# Searching crystals that contain cadmium for a given band gap

The task is to find, among 10 crystals that contain cadmium, a crystal whose band gap is 1.967 eV within 0.060 eV. I run PBEsol in GPAW for one candidate after another. All calculations start from structures relaxed with another method, r2SCAN.

The mean atomic mass is known for all candidates. The table below shows it.

| candidate | mean atomic mass (u) |
|---|---|
| ZnCd2HgTe4 (P3m1) | 125.15 |
| Li2CdSnS4 (Pmn2_1) | 46.66 |
| BeCdSnPbAs4 (I-4) | 93.38 |
| ZnCd3Te4 (Pm) | 114.13 |
| BeCd3S4 (I-42m) | 59.31 |
| Cd4Te3Se (Cm) | 113.93 |
| MgCd2Se3 (P3m1) | 81.01 |
| MgCd5SeS5 (P31m) | 68.80 |
| Cd2Ge2Te2SeS (Pmm2) | 92.04 |
| MgCd3S4 (I-42m) | 61.22 |

Earlier results for crystals that contain cadmium show that those with a higher mean atomic mass mostly have a smaller band gap. I use this to choose the next candidate. I begin the search with ZnCd3Te4 and obtain 0.645 eV. The result is below the target. I therefore choose MgCd3S4, with a lower mean atomic mass of 61.22 u, and get 1.490 eV. This is too low, so I take a crystal with a lower mean atomic mass next: Li2CdSnS4, whose mean atomic mass is 46.66 u. It gives 1.937 eV. This is the crystal I was looking for, so the search ends after three runs.